# Films with (0001) faces with a given ionisation energy

For 10 films with (0001) faces, the question is which one has an ionisation energy of 5.6 eV within 0.1 eV. Runs use PBEsol with Quantum ESPRESSO 7.5, one crystal at a time. The crystal structures were relaxed beforehand with PBE. For each candidate, the band gap is known from earlier calculations:

| candidate | crystal structure | film | band gap (eV) |
|---|---|---|---|
| SnO2(0001) | P3_121 | 12.8 Å | 1.419 |
| Ge15P2N18(0001) | – | 8 Å, P at the surface | 0.939 |
| Ge3N4(0001) | – | 8 Å, N at the surface | 0.677 |
| Si(0001) | P6_3/mmc | 15.9 Å, H-capped | 0.566 |
| In2O3(0001) | R-3c | 9.8 Å | 1.278 |
| Si3N4(0001) | P6_3/m | 4.4 Å | 1.232 |
| Al2O3(0001) | R-3c | 6.6 Å | 4.854 |
| MgSiO3(0001) | R-3 | 9.1 Å | 4.078 |
| Ge15Sb2N18(0001) | – | 8 Å, Sb at the surface | 0.705 |
| K3P(0001) | P6_3/mmc | 15.2 Å | 0.237 |

Among films with (0001) faces, a larger band gap has mostly gone with a higher ionisation energy in earlier results. The choice of the next candidate relies on this, within films with (0001) faces only.

Starting with In2O3(0001), the calculated ionisation energy is 6.5 eV. The result exceeds the target. Next is K3P(0001), whose band gap is smaller at 0.237 eV, and it gives 2.1 eV. By linear estimate from the last two results, the target lies near a band gap of 1.065 eV. The closest remaining candidate, Ge15P2N18(0001) at 0.939 eV, gives 5.8 eV. Drawing a straight line through the last two results gives a band gap near 0.901 eV. Ge15Sb2N18(0001), with 0.705 eV, is the closest left and gives 5.2 eV. Search ended without a match. The results so far and the search rule place the wanted crystal at a band gap between 0.705 eV and 0.939 eV, but none of the untried candidates falls in that range. The closest result was that of Ge15P2N18(0001), at 5.8 eV.